Among 8 crystals of space group Pm, one with a density of 7.094 g/cm³, to within 0.100 g/cm³, is sought. Each candidate is calculated in turn with PET-OMAD-S+D3(BJ) in UPET.

The mean atomic mass is already known for each candidate:

| candidate | mean atomic mass (u) |
|---|---|
| HfSiGeN4 | 48 |
| ZrHf3Pb4S12 | 92 |
| GeSn5N8 | 56 |
| ZrHf2TiO8 | 52 |
| Si7GeC8 | 23 |
| Si7PbC8 | 31 |
| Mg3Zn5O8 | 33 |
| Si7SnC8 | 26 |

Earlier results for crystals of space group Pm show that those with a higher mean atomic mass mostly have a higher density. This trend guided the choice of candidates. Si7SnC8 comes first and gives a density of 3.956 g/cm³. The target lies above this value, so GeSn5N8, at a higher mean atomic mass of 56 u, is calculated next: 6.100 g/cm³. The result falls short of the target. ZrHf3Pb4S12, whose mean atomic mass is higher at 92 u, follows and gives 7.163 g/cm³. The search ends with this crystal, which meets the target of 7.094 g/cm³ after three runs.